## Setting the lattice parameter a of AlGa5N6 (P31m) by share of Ga replaced by In

This search determines the share of Ga replaced by In that brings the lattice parameter a of AlGa5N6 (P31m) to 5.811 Å (tolerance 0.030 Å). Each run is an r2SCAN calculation in VASP. Runs are available only at 0, 20, 60, 80 and 100 %.

A first calculation at 100 % yields 6.013 Å.

A run at one limit of the range gave a value that is too high. The search can only move inward from there. Next comes 60 %, with a result of 5.811 Å. This meets the target of 5.811 Å within the allowed deviation. No further runs are needed.